### A target transverse speed of sound among crystals of space group I-4

Candidates: 9 crystals of space group I-4. Target transverse speed of sound: 1.91 km/s, within 0.05 km/s. Method: PET-OMAD-S in UPET, one candidate at a time. Earlier calculations give the mean nearest-neighbour distance of each candidate:

```
candidate	mean nearest-neighbour distance (Å)
Cd2SiGeP4	2.3362
Be2GeSnP4	2.2254
In2CdTe4	2.8108
In2CdSe4	2.6096
Tl2CdTe4	2.8413
HgAl2Se4	2.4413
Ga2CdTe4	2.6614
Ga2HgTe4	2.6622
Al2CdTe4	2.6599
```

The choice is guided by earlier results for crystals of space group I-4. There, a larger mean nearest-neighbour distance usually means a lower transverse speed of sound. Cd2SiGeP4 is calculated first. It gives 2.87 km/s. That is too high. The next candidate has a larger mean nearest-neighbour distance: In2CdSe4, at 2.6096 Å. It gives 1.70 km/s. The result falls short of the target. So the search moves to a smaller mean nearest-neighbour distance, picking HgAl2Se4 (2.4413 Å). The result is 1.91 km/s. This crystal meets the target of 1.91 km/s. The search stops.